**Looking through crystals that contain gallium for a suitable longitudinal speed of sound**

This part looks for a crystal among 10 crystals that contain gallium whose longitudinal speed of sound is 4.958 km/s, with a tolerance of 0.100 km/s. Candidates are calculated one after the other with PBEsol, using the unnamed code.

Earlier calculations give the volume per atom for every candidate, as shown in the following table.

| candidate | structure | volume per atom (Å³) |
|---|---|---|
| Ga2In5Sb7 | R3m | 32.9 |
| Zn2GaPN4 | I-4 | 10.6 |
| Ga6SbAsP4 | C222 | 21.8 |
| Ga3AsN2 | I-4m2 | 14.5 |
| Ga2In5As7 | R3m | 26.6 |
| Ga2In5N7 | R3m | 14.3 |
| Li3AlGa2O6 | Cm | 10.6 |
| ScGa3C3 | P6_3/mmc | 11.9 |
| Ba2NbGaO6 | P4/mmm | 13.1 |
| AlGaInSb3 | Cm | 30.6 |

For crystals that contain gallium, previous calculations suggest that a larger volume per atom usually goes together with a smaller value of the longitudinal speed of sound. The search made use of this trend.

The first calculation is for Zn2GaPN4 and gives 7.694 km/s.

This is too high, so the next candidate has a larger volume per atom: Ga2In5As7, with 26.6 Å³. It gives 4.173 km/s.

The last two results give a straight line. The target lies at a volume per atom of about 23.0 Å³. Of the candidates left, Ga6SbAsP4 is closest (21.8 Å³). It gives 5.393 km/s.

At this point the search has to end. The results so far, read together with the rule we followed, point to a volume per atom somewhere between 21.8 Å³ and 26.6 Å³, but there is no candidate left to try in that interval. Of the three runs, the one for Ga6SbAsP4 came nearest, giving 5.393 km/s.